Of 9 crystals that contain chlorine, which reaches a maximum zone-centre phonon frequency without LO shift of 278.8 cm⁻¹ (tolerance 10.0 cm⁻¹)? Each candidate is calculated in turn with PBEsol in VASP 6.6.1. Volume per atom of each candidate, from earlier calculations:

\begin{tabular}{lrr}
\hline
candidate & structure & volume per atom (Å³) \\
\hline
Cs2BrCl & R-3m & 43.758 \\
Mg2AsCl & P3m1 & 22.858 \\
Cs2BrClO6 & Cm & 19.482 \\
AlCuCl4 & P-42c & 24.061 \\
KAg2Cl3 & Immm & 23.009 \\
CdSnPbCl6 & P312 & 27.908 \\
Rb2LaAgCl6 & Fm-3m & 31.207 \\
Ba2AsCl & R-3m & 35.087 \\
K2SnI4BrCl & I4mm & 37.496 \\
\hline
\end{tabular}

Guide for the search: in crystals that contain chlorine, earlier results pair a larger volume per atom mostly with a lower maximum zone-centre phonon frequency without LO shift. Run 1: Cs2BrCl. Result 113.2 cm⁻¹. Being below the target, this result points to a crystal with a smaller volume per atom. Ba2AsCl, whose volume per atom is 35.087 Å³, gives 149.8 cm⁻¹. Since the value is below the target, Rb2LaAgCl6 follows, with its smaller volume per atom of 31.207 Å³. It gives 295.2 cm⁻¹. Search ended without a match after three runs. From the results so far and the search rule, the wanted crystal should have a volume per atom between 31.207 Å³ and 35.087 Å³, but no untried candidate falls in that range. Closest result: Rb2LaAgCl6, at 295.2 cm⁻¹.